**Searching films that contain cadmium for a target ionisation energy**

Which of these 8 films that contain cadmium reaches an ionisation energy of 5.636 eV, to within 0.030 eV? To find out, we run PBEsol+D3(BJ) calculations in GPAW 26.7.0, one crystal after another. Structure relaxation was done in an earlier step, using r2SCAN.

From earlier calculations, the band gap of every candidate is already known:

\begin{tabular}{lrrr}
\hline
candidate & crystal structure & film & band gap (eV) \\
\hline
ZnCdSeS(010) & Pmc2\_1 & 21.1 Å & 1.2 \\
CdSe(11-20) & wurtzite & 6.4 Å & 1.8 \\
CdHgSeS(11-20) & P3m1 & 8.5 Å & 1.2 \\
CdGeAs2(110) & I-42d & 4.2 Å & 0.9 \\
ZnCdSe2(11-20) & P3m1 & 8.2 Å & 1.7 \\
Cd3Te2Se(010) & Imm2 & 20.2 Å & 0.9 \\
Cd2TeSe(100) & P4/nmm & 8.3 Å & 0.9 \\
ZnBeCdSe3(11-20) & P3m1 & 4.0 Å & 2.5 \\
\hline
\end{tabular}

The search draws on a trend seen in earlier results for films that contain cadmium: a larger band gap mostly comes with a higher ionisation energy.

To begin, we calculate ZnBeCdSe3(11-20) and obtain 6.053 eV. Above target. Going to a smaller band gap, we calculate CdSe(11-20) (1.8 eV) and get 5.887 eV. The result is above the target. Next is ZnCdSeS(010), whose band gap is smaller at 1.2 eV, and it comes out at 5.638 eV. That matches 5.636 eV within the tolerance, so this crystal is the one, found after three runs.